Picking a crystal from crystals of space group R3m by its band gap

In this example we had 11 crystals of space group R3m and wanted to find one with a band gap of 1.9 eV, within 0.1 eV. We calculated the band gap with PW91 in GPAW 26.7.0, one candidate at a time. We did not relax the structures in this step. They had already been relaxed with PBE.

For every candidate, the mean atomic mass was known in advance. It is given in the table below.

| candidate | mean atomic mass (u) |
|---|---|
| Zr2Rh2BiSb | 119.83 |
| ZrTiSn2O6 | 47.25 |
| In2AsP | 83.88 |
| NaCNO | 16.25 |
| MgHgS2 | 72.25 |
| Zn2TeSe | 84.33 |
| SrHfCO | 73.53 |
| ZnHgTeSe | 118.14 |
| BaTiO3 | 46.64 |
| MgHfO3 | 50.16 |
| Al2In2AsP3 | 56.43 |

Among crystals of space group R3m, a higher mean atomic mass had mostly gone together with a smaller band gap in earlier results. This pattern helped us decide which candidate to try.

1. We began with MgHgS2 and obtained a band gap of 0.8 eV.
2. We were below the target. Following the rule of thumb, we tried ZrTiSn2O6, whose mean atomic mass of 47.25 u is lower. The result was 2.1 eV.
3. A straight line through the last two results gave about 51.10 u for the mean atomic mass we needed. The closest candidate still available was MgHfO3, at 50.16 u, and it gave 2.0 eV.

This was the crystal we had been looking for, so the search stopped here.